We search among 12 crystals that contain aluminium for one with an effective electron mass of 0.136 mₑ within 0.020 mₑ, computing one candidate after the other with PBE in FLEUR MaX-R8.1. Before these calculations, PBEsol relaxes the crystal structures. Earlier calculations supply the band gap for all candidates. We list them in the table below.

```
candidate           structure  band gap (eV)
AlSb                 wurtzite            1.0
ScAl2GaN4               P-42m            3.0
LaAlO3       cubic perovskite            3.6
AlInO3                 I4/mcm            0.9
YAlN2                     R3m            1.9
Al2SbAs                  P3m1            0.3
YAlO3                  I4/mcm            3.7
TaAlPb2O6               Fm-3m            2.7
AlN                  wurtzite            4.2
AlP                  wurtzite            1.9
AlInO3                    R32            2.6
Al3GaSb2As2              Cmm2            0.5
```

We let earlier results guide the choice: for crystals that contain aluminium, the effective electron mass is mostly larger where the band gap is larger. The first candidate is Al2SbAs, and its effective electron mass comes out as 0.105 mₑ. The result falls short of the target. Next comes Al3GaSb2As2, whose band gap is larger at 0.5 eV, and it yields 0.128 mₑ. With this the target 0.136 mₑ is reached, and this crystal is our answer. The search uses two runs.